Goal: among 13 crystals that contain gallium, one with a mean nearest-neighbour distance of 2.366 Å, within 0.030 Å. The mean nearest-neighbour distance is calculated per candidate with PET-OMAD-S in UPET.

The mean atomic mass of every candidate is already known and is listed below.

| candidate | structure | mean atomic mass (u) |
|---|---|---|
| Sc10GaInN12 | C2/m | 33 |
| Ga5InP6 | P3m1 | 54 |
| LaGa2Ni | Cmmm | 84 |
| GaInO3 | Cm | 47 |
| AlGaIn2Sb4 | Cm | 102 |
| GaInSbP | P4mm | 84 |
| GaCuTeSe | P4/mmm | 85 |
| GaAlSb2 | Ima2 | 85 |
| Ga4As3P | Pm | 67 |
| ScAlGaN3 | I4mm | 31 |
| Al2GaCu3S6 | C2/m | 42 |
| GaIn2P3 | P3m1 | 65 |
| Sc6GaInN8 | C2 | 35 |

Earlier results for crystals that contain gallium show that those with a higher mean atomic mass mostly have a larger mean nearest-neighbour distance. This guides the choice of the next candidate.

First we calculate Sc10GaInN12: the mean nearest-neighbour distance is 2.206 Å.

This is too low, so the next candidate has a higher mean atomic mass: GaInO3, with 47 u. It gives 1.956 Å.

GaInO3 went the wrong way relative to the target. The mean atomic mass does not tell the whole story, so the search continues. We need a higher value and therefore a higher mean atomic mass. The next candidate, GaCuTeSe (85 u), yields 2.691 Å.

Drawing a straight line through the last two results gives a mean atomic mass of about 68 u for the target. Next, then, is Ga4As3P (67 u), with 2.404 Å.

A straight line through the last two results puts the target at a mean atomic mass of about 65 u. Of those left, GaIn2P3 comes nearest (65 u), and it gives 2.449 Å.

The result for GaIn2P3 moved away from the target, against the rule of thumb. The mean atomic mass is therefore not all that counts, and the search goes on. We need a lower value and therefore a lower mean atomic mass. The next candidate, Ga5InP6 (54 u), yields 2.374 Å.

The search ends with this crystal, which meets the target after six runs.